We search for the share of Se replaced by S that sets the lattice parameter b of Mg3ZnSe4 (Cm) to 4.069 Å within 0.005 Å. Each run uses PBE in VASP. Calculations are available only at 0, 25, 50, 75 and 100 %.

We begin with 0 %, which gives 4.199 Å. The first run used a setting at one end of the range and gave a value that is too high. Only settings on one side remain. The next run therefore uses 25 %, which gives 4.152 Å. Fitting a straight line to the last two points gives roughly 69 %. The nearest setting we can use is 75 %. It returns 4.057 Å. The target lies between the results at 25 % and 75 %, so the next run is at 50 %, between the two. It gives 4.084 Å. No available setting meets the target. The neighbouring settings 50 % and 75 % bracket 4.069 Å, but both miss the tolerance. 75 % comes closest and gives 4.057 Å. A straight line between the two results crosses the target near 64 %.